A search among crystals of space group P4/mmm that contain aluminium for a chosen maximum zone-centre phonon frequency without LO shift

We search 13 crystals of space group P4/mmm that contain aluminium for a crystal whose maximum zone-centre phonon frequency without LO shift is 340.96 cm⁻¹ to within 3.00 cm⁻¹. Each candidate is calculated separately with r2SCAN, using the unnamed plane-wave code.

The table below gives the bulk modulus for each candidate, taken from earlier calculations.

```
candidate  bulk modulus (GPa)
AlIr2W                 299.79
ZnAl7                   92.26
Al2CuIr                184.56
Al5RhMo2               164.82
InAlN2                 221.06
ZrAl6W                 131.27
Al7Pb                   68.33
Ti2Al5Mo               131.22
Al5AgWMo               157.45
AlCo2Mo                237.82
Al5RhW2                176.96
TiAl                   121.07
Al5Cu3Pt2              156.38
```

Earlier results for crystals of space group P4/mmm that contain aluminium show that those with a higher bulk modulus mostly have a higher maximum zone-centre phonon frequency without LO shift, and we use this to guide the choice. Starting with AlCo2Mo, we obtain 365.84 cm⁻¹. The result is too high. Going to a lower bulk modulus leads us to InAlN2 (bulk modulus 221.06 GPa), with a result of 654.82 cm⁻¹. The result for InAlN2 moved away from the target, against the rule of thumb, so the bulk modulus is not the only factor. We continue the search. Because the last result is too high, the next choice is Al7Pb, a crystal with a lower bulk modulus (68.33 GPa). It gives 316.32 cm⁻¹. A linear estimate from the last two results places the target near a bulk modulus of 79.45 GPa. The nearest remaining candidate is ZnAl7 (92.26 GPa), which yields 342.02 cm⁻¹. With this result inside the tolerance, the search stops here, after four runs.